### Picking one of the crystals of space group Pmm2 that contain phosphorus by its band gap

The task is to find, among 8 crystals of space group Pmm2 that contain phosphorus, a crystal whose band gap is 0.5 eV to within 0.1 eV. Each candidate is calculated in turn with LDA, using FLEUR MaX-R8.1. The structures entering these calculations come from an earlier relaxation with PBEsol. To guide the choice, the table below lists the mean atomic mass of each candidate, which is already known.

| candidate | mean atomic mass (u) |
|---|---|
| SrCaPI | 71.39 |
| Al4SbAsP2 | 45.82 |
| Al4As3P | 45.46 |
| GaAuAsP | 93.15 |
| Ga4SbAsP2 | 67.19 |
| In4SbAsP2 | 89.74 |
| Cu3BiP | 86.12 |
| In6As4PN | 86.13 |

Since earlier results for crystals of space group Pmm2 that contain phosphorus show that those with a higher mean atomic mass mostly have a smaller band gap, we let the mean atomic mass guide our choice.

We start with In4SbAsP2, whose band gap comes out as 0.0 eV. Since we are below the target, the next candidate should have a lower mean atomic mass. We choose Ga4SbAsP2, whose mean atomic mass is 67.19 u, and get 0.3 eV. Because the value is below the target, we look for a lower mean atomic mass and take Al4SbAsP2 (45.82 u). Its result is 0.5 eV. With this result the search is over, because this crystal is the one being sought.